Find the biaxial strain in the (0001) plane at which BaZrB2O6 (R-3) has a volume per atom of 13.090 Å³, within 0.010 Å³. The runs use PET-MAD-S 1.6 in UPET. Only the settings -2, -1, 0, +1 and +2 % can be used for runs.

The first run, at 0 %, gives 13.126 Å³. So far the result is too high, and stretching a crystal usually gives it more volume. This points to -1 %, which gives 13.087 Å³. This lies within the tolerance, so the search ends after two runs. To hit 13.090 Å³ exactly, interpolation between the runs suggests about -0.92 %.